The task is to find the strain along [11-20] under uniaxial stress that brings the volume per atom of HfTiSe4 (P-3m1) to 23.89 Å³, within 0.02 Å³. Calculations with r2SCAN+D3(BJ) in VASP answer it. At present the workflow accepts just the settings 0, +1, +2 and +3 %.

The first run, at 0 %, gives 23.50 Å³. The last run leaves the value too low. It is known that stretching a crystal usually gives it more volume. Accordingly, the next run takes +1 %, giving 23.64 Å³.

The last two runs define a straight line that meets the target at roughly +2.8 %. We take +3 %, the nearest available setting, and obtain 23.90 Å³. This falls within the tolerance, which completes the search in three runs.